Which of 13 crystals of two elements has a minimum direct gap of 5.5 eV, within 0.3 eV? We compute the minimum direct gap one candidate at a time with PBE+D3(BJ) in GPAW. All crystal structures had been relaxed with PBEsol before these calculations. The mean atomic mass is already known for all candidates:

```
candidate    structure  mean atomic mass (u)
SnO2            P3_121                    50
SiO2          P6_3/mmc                    20
BaCl2             Pnma                    69
LiI          NiAs type                    67
LiI           wurtzite                    67
NaI          rock salt                    75
LiF          rock salt                    13
GaAs       zinc blende                    72
BN         zinc blende                    12
Ge3N4             P31c                    39
GaN           wurtzite                    42
TeO2          P4_32_12                    53
SiO2            P3_121                    20
```

For crystals of two elements, earlier results mostly pair a higher mean atomic mass with a smaller minimum direct gap, and this guides the search.

The search begins with BN, at 8.9 eV. Too high. Next is Ge3N4, with the higher mean atomic mass of 39 u, giving 2.3 eV. Since the value is too low, we pick LiF with its lower mean atomic mass (13 u) and obtain 9.2 eV. Above the target, hence SiO2 (P6_3/mmc) next, whose mean atomic mass of 20 u is higher. Result: 5.4 eV. This lies close enough to the target of 5.5 eV, which makes this crystal the answer.